I looked for the biaxial strain in the (0001) plane that brings the mean nearest-neighbour distance of Zn3SeS2 (P3m1) to 2.3686 Å, within 0.0009 Å, using r2SCAN in GPAW 26.7.0. Only 0, +1.5, +3 and +4.5 % are available as settings for the runs, so intermediate values can't be checked directly.

Starting at 0 %, the result is 2.3494 Å. The current value is too low, and stretching a crystal usually moves its atoms apart. That makes +3 % the sensible next step. It gave 2.3655 Å.

That moved the right way but not far enough, so the next run is further on, at +4.5 %. It gives 2.3684 Å. This one is inside the tolerance, which ends the search.

Below is the full list of runs, in the same order as they were carried out.

```
strain (%),mean nearest-neighbour distance (Å)
0,2.3494
3,2.3655
4.5,2.3684
```